### Screening crystals that contain oxygen for a target density

In this section, 16 crystals that contain oxygen were searched for one with a density of 5.7 g/cm³ to within 0.2 g/cm³. The runs were made one after another with SCAN in VASP. Already known for all candidates was the mean atomic mass, as shown in the following table.

```
candidate	structure	mean atomic mass (u)
YAlO3	R32	33
K2IBrO6	R3m	38
La2PtO4	I4/mmm	77
Ba2NbSbO6	P4/mmm	59
InCuO2	P6_3/mmc	53
MgSc2O4	spinel	25
WO2	rutile	72
SrNbAsO6	P312	39
K2ZrAlBO6	R3m	28
KYSn2O6	Amm2	46
CaTiAl2O6	P4/mmm	24
BaO2	Pnma	56
Sc2AlBiO6	P-6m2	42
PbTiO3	cubic perovskite	61
HfTiPb2O6	P4mm	74
BaTaO3	cubic perovskite	73
```

In choosing among the candidates, use was made of earlier results for crystals that contain oxygen: those with a higher mean atomic mass had mostly shown a higher density. The first crystal calculated was HfTiPb2O6. Its density came out at 9.2 g/cm³. Since the result was too high, the search moved to KYSn2O6, a crystal with a lower mean atomic mass of 46 u. Its value was 5.8 g/cm³. This result met the target of 5.7 g/cm³ within the tolerance, so the crystal sought had been identified after two runs.